Among 12 crystals that contain zinc, which one has a minimum direct gap of 2.91 eV? The tolerance is 0.10 eV. Candidates are calculated one after another with PBEsol in VASP.

The volume per atom of each candidate is known from earlier calculations. The values are listed below.

```
candidate           structure  volume per atom (Å³)
Ca2ZnWO6                Fm-3m                 12.02
MgZn2Te3                 Imm2                 29.73
LaZnAgAs2                P3m1                 22.00
ZnCd3Se4                 P3m1                 26.75
Zn3In2O6                  R3m                 12.76
Mg2Zn2OF6                Pmmn                 10.64
Zn4Te2SeS                 R3m                 24.31
MgZn3CdSe5               Imm2                 24.23
ZnTlF3       cubic perovskite                 13.96
Mg3Zn5SeS7               P3m1                 20.82
ZnH8Br2N4                C2/m                  9.99
Mg2ZnHg2Te5                Cm                 32.67
```

Among crystals that contain zinc, a larger volume per atom mostly goes with a smaller minimum direct gap. The search uses this rule to choose the next candidate.

We start with Zn3In2O6. The calculation gives 0.55 eV.

The target is higher than this result. A candidate with a smaller volume per atom is therefore chosen. ZnH8Br2N4, at 9.99 Å³, gives 4.35 eV.

A straight line through the last two results puts the target at a volume per atom of about 11.04 Å³. Of the crystals left, Mg2Zn2OF6 comes nearest with 10.64 Å³, and it gives 3.68 eV.

Too high, so we move to a larger volume per atom. The candidate is Ca2ZnWO6, at 12.02 Å³. The calculation yields 2.85 eV.

This crystal fulfils the target of 2.91 eV. The search is complete.